**Search of crystals of space group R-3m for a crystal of given density**

Which of 12 crystals of space group R-3m has a density of 3.313 g/cm³, within 0.300 g/cm³? I calculate the density one candidate at a time with PET-OMAD-S in UPET 0.3.1. Below, I list the known mean atomic mass of every candidate.

```
candidate   mean atomic mass (u)
CuAg3Ru4                      99
ZnAlGa                        54
Cd6AsP3                       84
CoPdO2                        49
Rb3La2P3                      78
Sr2CdHg4Sn                   151
MgHfAs2                       88
SnPbSe2                      121
ScAlP2                        33
MgHfBi2                      155
BaHfH6                        40
MgHfSb2                      112
```

I rely on a trend from earlier results for crystals of space group R-3m: those whose mean atomic mass is higher mostly have a density that is higher.

1. I start with Sr2CdHg4Sn, which gives 9.877 g/cm³.
2. That is too high, so I turn to a crystal with a lower mean atomic mass: BaHfH6, at 40 u. It gives 7.590 g/cm³.
3. The result is above the target. Next is ScAlP2, whose mean atomic mass is lower at 33 u. It gives 3.250 g/cm³.

This crystal meets the target, which ends the search after three runs.